This run series determines the biaxial strain in the (001) plane at which the density of MgAlMo4 (C2/m) reaches 7.69 g/cm³, within 0.02 g/cm³. Each run is a PBEsol calculation in VASP. Only the settings -2.4, -1.2, 0, +1.2 and +2.4 % are available for runs.

At 0 %, the first run gives 7.58 g/cm³. The value so far is too low. Since stretching a crystal usually lowers its density, the next setting is taken from the side this points to. That setting is -2.4 %. It gives 7.78 g/cm³.

A linear estimate from the last two runs puts the target near -1.3 %. The closest setting that can be used is -1.2 %. It gives 7.68 g/cm³. With 7.68 g/cm³, the run at -1.2 % satisfies the target. No further runs are needed. The search used three runs.